Searching crystals of space group Imm2 for a crystal with a given minimum direct gap

Our aim is a crystal with a minimum direct gap of 1.243 eV, within 0.050 eV, among 11 crystals of space group Imm2. We calculate candidates one after the other with r2SCAN+D3(BJ) in GPAW 26.7.0. All structures have already been relaxed with PBEsol, and we use them as they are.

We already know the mean atomic mass of all candidates, as the following table shows.

| candidate | mean atomic mass (u) |
|---|---|
| Mg5TeSe4 | 56.50 |
| In3AsP2 | 80.22 |
| Al2GaAsP2 | 43.43 |
| Al3AsP2 | 36.30 |
| CsLiGe2 | 71.28 |
| AlGa2As3 | 65.20 |
| AlGa4As5 | 68.05 |
| Zn5TeSe4 | 77.04 |
| GaIn2AsP2 | 72.71 |
| Al2InAsP2 | 50.94 |
| Ga5As3P2 | 63.53 |

The choice follows a trend from earlier results for crystals of space group Imm2: where the mean atomic mass is higher, the minimum direct gap is mostly smaller.

The search begins with Al3AsP2. Its minimum direct gap is 1.920 eV. Too high. We therefore turn to Al2InAsP2, whose mean atomic mass is higher at 50.94 u, and obtain 1.856 eV. The result is too high, so we move to a crystal with a higher mean atomic mass: AlGa2As3, with 65.20 u. It gives 1.432 eV. A linear estimate from the last two results suggests a mean atomic mass of roughly 71.56 u. The closest remaining candidate is CsLiGe2, with 71.28 u, whose calculation yielded 0.709 eV. By linear estimate from the last two results, the target lies near a mean atomic mass of 66.79 u. The closest remaining candidate, AlGa4As5 at 68.05 u, gives 1.212 eV. This is the crystal in question, and the search ends after five runs.